I looked for the pressure at which BiVO4 (P-4m2) has a volume per atom of 11.500 Å³, within 0.090 Å³. The runs used PBE in Quantum ESPRESSO. The calculations can only be done at 0, 5, 10 and 20 GPa, so those are the values to pick from.

I started at 0 GPa. That gave 12.351 Å³. We are too high at this point. It is known that pressure lowers the volume per atom. That points to 5 GPa, which gives 11.780 Å³. The step helped but fell short. So I went further, to 20 GPa. That gave 10.213 Å³. From the last two runs, a linear estimate gives roughly 7.7 GPa. So I ran 10 GPa, the nearest setting. That gave 11.347 Å³. 5 GPa and 10 GPa are neighbours among the settings. The target of 11.500 Å³ lies between their results, but neither is within the tolerance. The closest is 10 GPa, with 11.347 Å³. A straight line between the two reaches the target at about 8.2 GPa.